### Using share of C replaced by Ge to steer Sn3C5 (P-43m) toward a chosen volume per atom

The aim is to find the share of C replaced by Ge at which Sn3C5 (P-43m) has a volume per atom of 19.786 Å³, to within 0.700 Å³. The runs use LDA in CP2K 2026.2. Only the settings 0, 40, 60, 80 and 100 % are available, so the search is limited to these values.

The first run, at 100 %, gives 25.858 Å³. The value from the first run, made at the extreme setting, is too high. With only one direction left, we take 60 % next. The result is 20.196 Å³. This meets the target of 19.786 Å³ within the tolerance. The search is complete.